We wish to determine the pressure for which Cs2O (R-3m) has an effective hole mass of 1.18 mₑ, allowing a tolerance of 0.06 mₑ. Each trial is a calculation with r2SCAN, carried out in GPAW. Calculations are available only at the following settings: 0, 2, 4 and 6 GPa.

The first run, at 0 GPa, gives 2.41 mₑ.

The first run was made at the extreme setting, and the value obtained is too high. Only settings on one side remain, so 2 GPa is taken next. It gives 1.63 mₑ.

Drawing a straight line through the two most recent points, we expect the target at roughly 3.2 GPa. The closest setting we can use is 4 GPa. It gives 1.36 mₑ.

A linear estimate from the last two results places the target near 5.3 GPa. We therefore run at 6 GPa, the nearest setting available, and obtain 1.20 mₑ.

The result is within the tolerance, so the target of 1.18 mₑ is met and no further runs are needed.

The table that follows records each of the preceding runs, listed in the order in which they were carried out.

```
pressure (GPa)  hole mass (mₑ)
0                         2.41
2                         1.63
4                         1.36
6                         1.20
```